This section describes a search among 12 crystals that contain bismuth for an effective hole mass of 2.714 mₑ (tolerance 0.070 mₑ). Candidates were calculated sequentially with mBJ in VASP 6.6.1. The atomic positions and cell parameters used were those obtained from a previous PBE relaxation. For reference, the values of minimum direct gap obtained in earlier calculations are summarised below for all candidates.

| candidate | minimum direct gap (eV) |
|---|---|
| GaBiO3 (P6_3/mmc) | 3.049 |
| LuAl2BiO6 (R3) | 4.037 |
| BiF3 (Fm-3m) | 5.257 |
| ScAl2BiO6 (R3) | 4.000 |
| SrCuBiO3 (Cmcm) | 1.638 |
| KBiO2 (R-3m) | 2.759 |
| PbBiSbO6 (P312) | 2.090 |
| CsBiO2 (R-3m) | 2.392 |
| RbBiO2 (R-3m) | 2.634 |
| TaPb2BiO6 (Fm-3m) | 1.973 |
| Bi4PIO4 (C2/m) | 1.011 |
| Li6AgBiO6 (R-3m) | 2.373 |

For crystals that contain bismuth, earlier calculations indicate that the effective hole mass is mostly larger where the minimum direct gap is larger. This relation informed the order in which candidates were examined. The first candidate is SrCuBiO3, for which the effective hole mass comes out at 1.906 mₑ. As the result falls short of the target, we turned to GaBiO3, whose minimum direct gap is larger (3.049 eV). The calculated value is 1.469 mₑ. The calculation for GaBiO3 runs counter to the rule of thumb, indicating that factors other than the minimum direct gap also play a role. As the result falls short of the target, we turned to BiF3, whose minimum direct gap is larger (5.257 eV). The calculated value is 2.721 mₑ. This crystal is therefore the one sought, and the search ends here.